The aim is to find the biaxial strain in the (0001) plane at which SiGeO4 (P321) has a strain normal to the plane of 0.492 % to within 0.070 %. Each run is a PET-OMat-S calculation in UPET 0.3.1. No settings other than -2, -1, +1 and +2 % can be run.

The first run, at +2 %, gives -0.569 %. The value so far is too low. Since a crystal that is stretched in a plane usually gets thinner across it, the next run uses -1 %, which gives 0.305 %. A linear estimate from the last two points gives about -1.6 %. The closest setting available, -2 %, gives 0.631 %. Neither -2 % nor -1 % gives a result within the tolerance, although the target of 0.492 % lies between them and no setting exists in between. The best is -2 %, with 0.631 %. A straight line through both results meets the target at roughly -1.6 %.